At what strain along [100] under uniaxial stress does FeNi6Pt (P4/mmm) get a mean nearest-neighbour distance of 2.4537 Å, within 0.0010 Å? Calculations with PBEsol in VASP answer that. Settings other than 0, +1, +2 and +3 % could not be run, so only those values are covered.

The first run, at +1 %, gives 2.4602 Å.
Since the value is too high and a single point gives no direction, I tried +3 % next, which gives 2.4504 Å.
A straight line through the last two runs reaches the target at about +2.3 %. The nearest available setting is +2 %, which gives 2.4559 Å.
No setting hits the target. The target of 2.4537 Å lies between the results for +2 % and +3 %, two neighbouring settings, but neither is within tolerance. The closest is +2 % at 2.4559 Å, and a straight line between the two results reaches the target at about +2.4 %.